**Computational screening of films that contain tantalum by density of states near the Fermi level**

One at a time, 11 films that contain tantalum are calculated with PBEsol in the unnamed plane-wave code until one gives a density of states near the Fermi level of 0.797 states/eV per atom within 0.020 states/eV per atom.

From earlier calculations, the mean nearest-neighbour distance of every candidate is already known and is given in the following table.

| candidate | crystal structure | film | mean nearest-neighbour distance (Å) |
|---|---|---|---|
| Ti2TaBi(110) | – | 12 Å, Bi at the surface | 2.777 |
| TiTa2NbO8(010) | Imm2 | 3.4 Å | 1.949 |
| Ta2W2CN3(11-20) | P3m1 | 5.8 Å | 2.080 |
| TiTaCN(11-20) | R3m | 7.7 Å | 2.067 |
| Ta2BP(11-20) | – | 8 Å, B at the surface | 2.269 |
| Ta10CoRuMo8(110) | – | 9 Å, Ru at the surface | 2.663 |
| TaMo3N4(10-10) | – | 7 Å, N at the surface | 2.112 |
| HfTaNbC3(010) | Imm2 | 6.7 Å | 2.176 |
| TaNb3S8(100) | Cmmm | 12.7 Å | 2.372 |
| TaW3Mo(010) | Fmm2 | 6.7 Å | 2.692 |
| TaWMo(100) | I4mm | 6.4 Å | 2.609 |

For films that contain tantalum, earlier results show that a larger mean nearest-neighbour distance mostly goes with a higher density of states near the Fermi level. This trend guides the choice of the next candidate. We begin with TiTaCN(11-20), obtaining 0.435 states/eV per atom. Since the value is too low, TaWMo(100) is tried next, having a larger mean nearest-neighbour distance of 2.609 Å. It yields 0.814 states/eV per atom. The result matches the target of 0.797 states/eV per atom, so this crystal is the one sought.